**Tuning the mean nearest-neighbour distance of MgCdCl4 (single layer) by share of Cl replaced by I**

To find out which share of Cl replaced by I brought the mean nearest-neighbour distance of MgCdCl4 (single layer) to 2.56 Å (within 0.01 Å), I did a series of calculations in UPET with PET-MAD-S 1.6. The calculations could only be run at 0, 25, 62.5, 75 and 100 %.

Starting at 0 %, I got 2.54 Å.

The result from the first run, made at an end setting, was too low. Because no setting existed past that end, the search could only continue in one direction, and 25 % gave 2.60 Å.

The search ended without a match. 2.56 Å lay between the results for the neighbouring settings 0 % and 25 %, yet both missed it by more than the tolerance. I reported 0 %, which gave 2.54 Å, as the closest. Linear interpolation between the two put the target at roughly 8 %.